Question: at which share of Zn replaced by Be does the shear modulus of ZnSe (zinc blende) reach 31.21 GPa, within 1.00 GPa? Calculations with LDA in VASP are used to find out. Calculations are limited to 0, 25, 50, 75 and 100 %.

Run 1, at 75 %, yields 47.20 GPa. Too high so far, and one run does not show which way to go. A second run at 25 % gives 34.39 GPa.

Not yet at the target, though the trend is right. At 0 % the result is 31.47 GPa. Close enough to 31.21 GPa. Stopped after three runs.

In the order they were carried out, the runs were as follows.

```
share replaced (%),shear modulus (GPa)
75,47.20
25,34.39
0,31.47
```